# Screening crystals of space group P6_3/mmc that contain sulfur by mean nearest-neighbour distance

Goal: among 9 crystals of space group P6_3/mmc that contain sulfur, find one whose mean nearest-neighbour distance is 2.631 Å within 0.010 Å. Method: PET-MAD-S 1.6 calculations in UPET, one candidate after another. Below, the candidates are listed together with their mean atomic mass, which is known beforehand.

| candidate | mean atomic mass (u) |
|---|---|
| TaPbS2 | 113.1 |
| Zr2SN2 | 48.5 |
| LiAuS | 78.7 |
| AlAgS2 | 49.7 |
| Hf2S | 129.7 |
| GaInS3 | 56.1 |
| LiTaS2 | 63.0 |
| Sn2SN2 | 59.5 |
| Hf2CS | 100.3 |

Among crystals of space group P6_3/mmc that contain sulfur, a higher mean atomic mass mostly goes with a larger mean nearest-neighbour distance, as earlier results show. We use this to choose among the candidates.

Candidate 1 is GaInS3, with a calculated mean nearest-neighbour distance of 2.462 Å.

To raise the result, we choose a higher mean atomic mass. The candidate Hf2CS (100.3 u) gives 2.381 Å.

The result for Hf2CS moved away from the target, against the rule of thumb. So the mean atomic mass does not decide everything. The search continues. To raise the result, we choose a higher mean atomic mass. The candidate Hf2S (129.7 u) gives 2.634 Å.

No further crystals need to be checked, because this result is within the tolerance. This crystal is the one that was looked for.